Which of 13 crystals of the CsCl type has a density of 7.3 g/cm³, within 0.4 g/cm³? We calculate the density one candidate at a time with SevenNet-0 in SevenNet. Below, each candidate is listed with its mean atomic mass, which we already know.

| candidate | mean atomic mass (u) |
|---|---|
| AlCu | 45.3 |
| CoSi | 43.5 |
| MgAg | 66.1 |
| LiF | 13.0 |
| LiCu | 35.2 |
| AlGa | 48.4 |
| YIr | 140.6 |
| AlNi | 42.8 |
| TiPd | 77.1 |
| TiFe | 51.9 |
| TaPd | 143.7 |
| BaZn | 101.4 |
| HfOs | 184.4 |

Earlier results for crystals of the CsCl type show that those with a higher mean atomic mass mostly have a higher density. We use this to guide the choice. First up is AlGa. Its density is 4.6 g/cm³. We need to go up, so we try a higher mean atomic mass: TiPd at 77.1 u, which gives 8.0 g/cm³. A linear estimate from the last two results points to a mean atomic mass near 71.2 u. Among those left, MgAg is closest with 66.1 u, and its result is 5.9 g/cm³. After three runs, the search ends without a match. Judging by the results so far and the rule that guided the search, the crystal we want should have a mean atomic mass between 66.1 u and 77.1 u, but none of the untried candidates falls in that range. The closest result came from TiPd, at 8.0 g/cm³.